In this search, the setting that changes is the biaxial strain in the (001) plane, and the goal is a strain normal to the plane of -1.196 % for Ag2Se (P2_12_12_1), within 0.300 %. All runs use r2SCAN in VASP 6.6.1. The calculations can only be carried out at a fixed set of settings, namely -1.5, -0.75, +0.75 and +1.5 %.

Starting at -0.75 %, the calculation returns 1.339 %.

The value so far is too high. Since a crystal that is stretched in a plane usually gets thinner across it, the next setting to try is +0.75 %, on the side this points to. It gives -1.279 %.

This result is within the tolerance, which brings the search to an end.